The aim is to find, among 12 crystals of three elements, one with an elastic constant C11 of 224 GPa, to within 8 GPa. Candidates are calculated one after another with PET-OMat-S, using UPET. Earlier calculations give the following values of volume per atom for the candidates.

```
candidate  structure  volume per atom (Å³)
VCr3Te6          R-3                24.843
GePbC2        P6_3mc                15.469
BaReO3      P6_3/mmc                15.433
Al2PdGe2       P-3m1                18.363
Cr3Fe3Ge2      P-6m2                12.126
Zr2CuPt       P4/mmm                18.102
Ca2PCl          R-3m                25.850
Zr4Ir7Ge6      Im-3m                16.429
V6SnSb          Pm-3                15.155
In2Au9Sn       P-3m1                19.231
ZrNiGe        P6_3mc                16.078
TiCr3O6           R3                10.529
```

In previous results for crystals of three elements, the elastic constant C11 is mostly lower when the volume per atom is larger. That trend guides which candidate to try.

For VCr3Te6, the first candidate, the result is 86 GPa.

Below the target. Next is Zr2CuPt, with a volume per atom of 18.102 Å³, which is smaller. The calculation gives 161 GPa.

A straight line through the last two results puts the target at a volume per atom of about 12.440 Å³. Of the crystals left, Cr3Fe3Ge2 comes nearest, at 12.126 Å³, and gives 222 GPa.

That matches the target 224 GPa within the tolerance, and the search ends after three runs.